The question is which of 12 crystals of four elements reaches an elastic constant C13 of 26.49 GPa within 4.00 GPa. Calculations with MACE-MPA-0 in MACE address one candidate at a time.

Mean nearest-neighbour distance from earlier calculations, by candidate:

| candidate | structure | mean nearest-neighbour distance (Å) |
|---|---|---|
| ZrNbSi2O8 | I-4m2 | 1.7261 |
| Al2Ga2Sb3As | R3m | 2.6065 |
| YScIn2N4 | R3m | 2.3449 |
| KLaHf2O6 | P4/mmm | 2.2198 |
| NaTi2BiO6 | P4mm | 1.9642 |
| AlGa2SbP4 | P-4m2 | 2.4208 |
| Ba2TiRuO6 | P4/mmm | 2.1820 |
| Mn2GaAgTe4 | I-42m | 2.7260 |
| Sr2NbPbO6 | P4/mmm | 2.2358 |
| SrCa2BiP | P4/mmm | 2.9309 |
| ZrCrCN | P4/mmm | 2.1829 |
| Hg3TeSeS | P3m1 | 2.6965 |

For crystals of four elements, earlier results indicate that elastic constants C13 mostly fall as mean nearest-neighbour distances rise. Candidates are chosen accordingly.

Starting with ZrNbSi2O8, the calculation gives 139.09 GPa. Above target. Hg3TeSeS, whose mean nearest-neighbour distance is larger at 2.6965 Å, gives 25.29 GPa. This is the crystal that was sought. The search ends.